Matching a prescribed net spin moment per atom within a set of crystals that contain potassium

We seek, among 10 crystals that contain potassium, a crystal whose net spin moment per atom equals 0.66 μB to within 0.02 μB. Each candidate is computed in turn with PBE in FLEUR MaX-R8.1. The structures used here come from relaxations with PBEsol. For each candidate, the density of states near the Fermi level from earlier calculations is shown below.

```
candidate,structure,DOS within 0.2 eV of the Fermi level (states/eV per atom)
KErH2,P-3m1,3.3
KCoF3,cubic perovskite,0.9
KFe2As2,I4/mmm,0.8
KNdTe2,R-3m,1.3
KTiPBr,R3m,0.5
KTiPI,R3m,0.6
Rb2KVF6,Fm-3m,0.8
KTiSe2,R3m,0.4
KSmO2,P6_3/mmc,1.3
KPrH2,P-3m1,1.6
```

The choice of candidates relies on a trend from earlier results for crystals that contain potassium: a higher density of states near the Fermi level mostly goes with a larger net spin moment per atom.

First in line is KTiPI, with a net spin moment per atom of 0.25 μB. Since the value is too low, KPrH2 is tried next, having a higher density of states near the Fermi level of 1.6 states/eV per atom. It yields 0.66 μB. Since this agrees with the target of 0.66 μB, the search ends with this crystal.